### A search over biaxial strain in the (001) plane for a chosen maximum zone-centre phonon frequency without LO shift of Sc2AlN3 (Immm)

This search concerned the biaxial strain in the (001) plane needed for Sc2AlN3 (Immm) to reach a maximum zone-centre phonon frequency without LO shift of 667.88 cm⁻¹, within 3.00 cm⁻¹. The maximum zone-centre phonon frequency without LO shift was calculated with r2SCAN, using VASP 6.6.1. Only the settings -3, -1.5, 0, +1.5 and +3 % were available for the runs.

The first value obtained, at 0 %, was 639.18 cm⁻¹. The value lay below the target, but one run did not indicate the direction of change. A second run at +1.5 % gave 625.40 cm⁻¹. Drawing a straight line through the last two results placed the target near −3.1 %. The closest setting available was −3 %, and it gave 666.86 cm⁻¹. The search was therefore finished, having reached 667.88 cm⁻¹ within the tolerance.